Task: find the biaxial strain in the (001) plane that brings the density of In2SiGeO7 (Cm) to 5.12 g/cm³ (tolerance 0.01 g/cm³). Method: SevenNet-l3i5, program: SevenNet. Runs can be carried out at 0, +1.2, +2.4 and +3.6 % and at no other setting.

Starting at 0 % gives 5.17 g/cm³. The value so far is too high. Since stretching a crystal usually lowers its density, the next run uses +1.2 %. It gives 5.12 g/cm³. The result lies within the tolerance, and the search stops here, after two runs.